We look for the share of Se replaced by S at which the formation energy of Cd4TeSe3 (Pmm2) reaches −0.5361 eV/atom within 0.0020 eV/atom, and answer this with PBEsol calculations in VASP. Calculations are possible at 0, 33.3, 66.7 and 100 % and at no intermediate or further settings.

Our first run uses 0 % and returns −0.5057 eV/atom. A first result above the target at the outermost setting leaves only one direction open. The search therefore turns to 66.7 % and finds −0.5206 eV/atom. The last step goes the right way but not far enough, so we continue to 100 % and obtain −0.5363 eV/atom. This is close enough to the target of −0.5361 eV/atom, which ends the search after three runs.